Screening crystals of two elements by mean nearest-neighbour distance

The aim is to find, among 15 crystals of two elements, a crystal whose mean nearest-neighbour distance comes to 2.90 Å within 0.04 Å. The mean nearest-neighbour distance of one candidate at a time is calculated with MACE-MPA-0 in MACE.

For every candidate, the mean atomic mass is known in advance and is listed in the following table.

\begin{tabular}{lrr}
\hline
candidate & structure & mean atomic mass (u) \\
\hline
GeBi4 & I4/mmm & 181.71 \\
Al2Pt & antifluorite & 83.01 \\
Al5Ir & R-3c & 54.52 \\
MoP & NiAs type & 63.46 \\
HgTe & CsCl type & 164.09 \\
CeN & rock salt & 77.06 \\
In2Au & antifluorite & 142.20 \\
Si9Pb & R3m & 46.00 \\
NbAs & I4\_1md & 83.91 \\
GePb & wurtzite & 139.91 \\
CoRu & CsCl type & 80.00 \\
CaSn3 & Cu3Au type & 99.05 \\
Al5Mo3 & P4/mmm & 52.84 \\
ErLu & WC type & 171.12 \\
Zr3Pt & P6\_3/mmc & 117.19 \\
\hline
\end{tabular}

Among crystals of two elements, earlier results indicate that a higher mean atomic mass mostly goes with a larger mean nearest-neighbour distance, so the search was steered by the mean atomic mass of each candidate.

A first calculation, for Al5Ir, returns 2.73 Å. To bring the value up, the search turns to CeN, which has a higher mean atomic mass of 77.06 u. Its result is 2.52 Å. With CeN, the result moved the wrong way despite the rule of thumb, so other factors besides the mean atomic mass play a part. The search is continued. Being below the target, this calls for a higher mean atomic mass. The next candidate is therefore GePb, whose mean atomic mass of 139.91 u leads to 2.74 Å. Since the value lies below the target, the search moves to a higher mean atomic mass and takes HgTe (164.09 u), which yields 3.31 Å. From a straight line through the previous two points, the target should correspond to a mean atomic mass of about 146.70 u. The candidate nearest to this is In2Au, with 142.20 u, which gives 2.90 Å. This crystal is the one that was looked for, and the search stopped here.